For PtRh (P4/mmm), the goal is a density of 17.385 g/cm³ within 0.020 g/cm³, and the biaxial strain in the (110) plane that gives it is sought through PBEsol calculations in GPAW. The available settings were limited to -1.6, -0.8, 0, +0.8 and +1.6 %.

At 0 %, the first run yields 17.264 g/cm³. With the value too low, the choice of the next setting follows from the fact that stretching a crystal usually lowers its density. It is −1.6 %, with a result of 17.517 g/cm³. According to a straight line through the two latest runs, the target should be met near −0.77 %. The nearest setting, −0.8 %, gives 17.386 g/cm³. With this value inside the tolerance, the search stops after three runs.

In the table below, the runs described so far are listed in the order in which they were carried out.

| strain (%) | density (g/cm³) |
|---|---|
| 0 | 17.264 |
| −1.6 | 17.517 |
| −0.8 | 17.386 |